Sought is the one among 11 crystals of four elements whose minimum direct gap equals 1.06 eV within 0.06 eV. Each candidate is calculated in turn with PW91 using GPAW. Structural relaxation preceded the calculations and was done with PBE. The following table lists the known mean atomic mass of every candidate.

| candidate | mean atomic mass (u) |
|---|---|
| Na2SbH2Cl (Pm) | 34.2 |
| MgZn2CdO4 (Pm) | 41.4 |
| ScNbN2O (Cmmm) | 36.4 |
| InGe2SbTe5 (Cm) | 113.3 |
| Hf2SiGeO8 (R3m) | 48.8 |
| SrTi2SnO6 (P4/mmm) | 39.8 |
| Co2SbAsS2 (P2_1) | 63.1 |
| SrHfCO (R3m) | 73.5 |
| Zn3Be2Hg3S8 (P3m1) | 67.0 |
| Zn2CdHgTe4 (Cm) | 119.3 |
| Na2SbH2I (Pm) | 49.4 |

For crystals of four elements, earlier results point to a trend: a higher mean atomic mass mostly comes with a smaller minimum direct gap. The choice of candidates follows it. For SrTi2SnO6, the first candidate, the result is 1.71 eV. For Na2SbH2I, chosen for its higher mean atomic mass of 49.4 u after a result that was too high, the calculation gives 1.01 eV. With this crystal found, the search is complete after two runs.